Here the question is which of 11 crystals that contain sulfur gives a band gap of 3.96 eV. A deviation of 0.10 eV is allowed. The band gap is calculated candidate by candidate, using rSCAN in GPAW. The crystal structures were relaxed beforehand with PBEsol. Each candidate comes with a known mean atomic mass. The values are listed here.

```
candidate	structure	mean atomic mass (u)
Zn4Te3S	P-43m	84.5
LiY3TeSeS3	P-6	64.0
Zn3Se2S	Cmc2_1	64.4
Li2HfNiS4	P2/m	47.4
Li8SO3	Pm-3m	11.3
Ag4SO	P-43m	79.9
Li8S3O	Pm-3m	14.0
ZrHfTeSeS2	C2	90.1
CaS	rock salt	36.1
Al2S3	R-3c	30.0
Pb2SeS	P3m1	131.4
```

Earlier results cover crystals that contain sulfur. In them, the band gap is mostly smaller where the mean atomic mass is higher. This helps decide which candidate to try.

The search begins with Zn3Se2S. The band gap is 2.25 eV. The value falls short. So the search moves to a lower mean atomic mass. Next is Li8SO3, with 11.3 u. It yields 3.96 eV. This is the crystal we were looking for.